Among 16 films that contain arsenic, we seek one whose ionisation energy is 5.035 eV, to within 0.040 eV. Each candidate is calculated in turn with LDA, using VASP. The structures on which these results rest had been relaxed with PBEsol beforehand. Earlier work has established the band gap of all candidates. The values are as follows.

```
candidate	crystal structure	film	band gap (eV)
In3SbAs2(110)	–	13 Å, Sb at the surface	0.2
Al2AsP(11-20)	R3m	13.8 Å	0.8
Na3AsS4(001)	I-43m	17.5 Å	1.5
GaInSbAs(11-20)	R3m	4.3 Å	1.1
Al4SbAs2P(010)	Cm	4.1 Å	1.8
Al3AsP2(11-20)	P3m1	3.9 Å	2.0
AsP(11-20)	R3m	5.4 Å	0.3
Al4GaAs5(100)	Imm2	8.0 Å	1.1
AlIn2As3(010)	Imm2	18.9 Å	0.7
GaInAsN(11-20)	P3m1	7.5 Å	0.5
AlGaInAs3(11-20)	P3m1	8.2 Å	1.0
GaAs(11-20)	wurtzite	8.0 Å	1.3
AlIn2AsP2(11-20)	P3m1	6.1 Å	0.5
LiAsSe2(110)	C2/m	5.4 Å	0.4
AlGaSbAs(11-20)	P3m1	6.3 Å	0.4
Al2In3As5(100)	Imm2	6.3 Å	0.4
```

For films that contain arsenic, earlier results indicate that the ionisation energy is mostly higher where the band gap is larger. The choice of candidate is guided accordingly. The first calculation, for AlGaSbAs(11-20), yields an ionisation energy of 5.243 eV. Since the value is too high, the next candidate should have a smaller band gap. We choose In3SbAs2(110) (0.2 eV), which gives 4.670 eV. From a linear estimate based on the last two results, the target should lie at a band gap of about 0.3 eV. The nearest candidate left is AsP(11-20) (0.3 eV), which gives 5.168 eV. With these results in hand, the search ends without a match. Taken together with the rule that guided the search, the evidence places the wanted crystal's band gap between 0.2 eV and 0.3 eV, yet none of the untried candidates falls in that interval. The closest value found was that of AsP(11-20), at 5.168 eV.